## Finding the share of S replaced by Te at which HfSn3S8 (single layer) reaches a target lattice parameter b

The question addressed here is which share of S replaced by Te brings the lattice parameter b of HfSn3S8 (single layer) to 13.122 Å, to within 0.080 Å, and it is answered by a series of PET-MAD-S 1.6 calculations with UPET 0.3.1. The setup permits computations at 0, 25, 50, 75 and 100 %, and no further settings are included in the series.

At 100 %, the starting point of the search, the result is 14.268 Å.

The extreme setting used in the first run produced a value that was too high, which leaves only one side of the range open. The run with 50 % follows and gives 13.583 Å.

From a straight line through the last two points, the target should lie at about 16 %. The closest setting that can be used is 25 %, which yields 13.151 Å.

That is close enough to the target, so the search stops at this point, having taken three runs.